## Sn (diamond): determination of the thickness of a hydrogen-capped film with (110) faces that yields a target ionisation energy

It is to be determined at which thickness of a hydrogen-capped film with (110) faces the ionisation energy of Sn (diamond) reaches 4.429 eV, within 0.020 eV. This is answered by calculations with LDA in CP2K. No setting other than 4.6, 6.9, 9.2 and 11.5 Å can be used in a run.

Starting at 6.9 Å, the first result is 4.634 eV.

Because a single run gives no indication of how the setting should be changed to lower the value, a second run is performed at 9.2 Å. The result is 4.505 eV.

The value moved toward the target without reaching it. The setting is therefore advanced further, to 11.5 Å, where 4.439 eV is obtained.

This is within the tolerance around the target of 4.429 eV, and the search is ended after three runs.